**Searching over share of Ge replaced by Si for a target band gap in GeSnO4 (Immm)**

For GeSnO4 (Immm) I wanted the share of Ge replaced by Si at which the band gap reaches 3.0 eV, within 0.1 eV. I searched for it with HSE06 calculations in the unnamed plane-wave code. The structures used here had already been relaxed with PBE. The available settings are 0, 25, 50, 75 and 100 %. No runs are possible between or beyond these values.

I began with a run at 75 % and got 3.3 eV. The value is too high, and one run alone does not show the direction. A second run at 100 % gave 3.8 eV. The last two runs put the target at about 60 % on a straight line. At 50 %, the nearest available setting, I got 3.0 eV. Since this lies within the tolerance, no further runs were needed. The search took three runs in total.